Which of 9 crystals that contain lead has a band gap of 2.7 eV, within 0.1 eV? The band gap is calculated for one candidate at a time, with LAK in VASP. The geometries come from an earlier relaxation with HSE06. Each candidate's mean atomic mass is known beforehand, as listed below.

```
candidate,mean atomic mass (u)
SnPbO3 (I4/mcm),74.8
SnPb4TeSe4 (R3m),139.1
Pb7Se2S5 (C2/m),126.3
MgHg2PbTe4 (R3m),142.9
BeHg2PbTe4 (R3m),141.0
ZnHg2PbTe4 (R3m),148.0
Ba3Zr2PbO9 (P-3m1),63.0
MgSn2Pb2Se5 (Imm2),107.1
SiPb6O8 (F-43m),93.3
```

In crystals that contain lead, the mean atomic mass and the band gap mostly move in opposite directions, as earlier results show. Those with a higher mean atomic mass thus tend to have a smaller band gap. This guided the search.

The first candidate is MgSn2Pb2Se5. Its band gap is 0.5 eV. This lies below the target. A lower mean atomic mass is needed. Ba3Zr2PbO9 has 63.0 u and gives 3.7 eV. The last two results define a straight line. It reaches the target near a mean atomic mass of 76.8 u. SnPbO3, with 74.8 u, is closest. It yields 2.7 eV. This crystal is therefore the one sought.